The lattice parameter b of HfSn3O8 (C2/m) depends on the share of Sn replaced by Ge. Which share of Sn replaced by Ge gives 6.38 Å, within 0.02 Å? LDA calculations in VASP are used to find out. Runs are available only at 0, 33.3, 66.7 and 100 %.

Run 1 at 33.3 % gives 6.24 Å.

The result is too low. One point does not give a direction. So the next run is at 0 %, giving 6.39 Å.

This meets the target of 6.38 Å. No further runs.